Goal: an elastic constant C11 of 83.7 GPa, within 5.0 GPa, among 8 crystals that contain lanthanum. Method PBEsol, program VASP 6.6.1, one crystal per run. Known values of formation energy from previous calculations, per candidate:

| candidate | structure | formation energy (eV/atom) |
|---|---|---|
| La2ZrPbO6 | R-3 | −2.975 |
| LaMg2Al3 | P6/mmm | −0.177 |
| LaCu | CsCl type | −0.073 |
| LaI | NiAs type | −1.323 |
| NaLaHf2O6 | P4/mmm | −3.356 |
| LaAlHg2 | Heusler | −0.442 |
| LaAlGe | I4_1md | −0.743 |
| LaAg3B2 | P6/mmm | 0.348 |

Earlier results for crystals that contain lanthanum show that a higher formation energy mostly goes with a lower elastic constant C11. This guides the choice of candidates here.

Began with La2ZrPbO6, which gives 205.8 GPa. Above target. The next candidate, LaI, has a higher formation energy of −1.323 eV/atom and returns 83.2 GPa. That meets the target of 83.7 GPa, so this crystal is the one looked for. Stopped after two runs.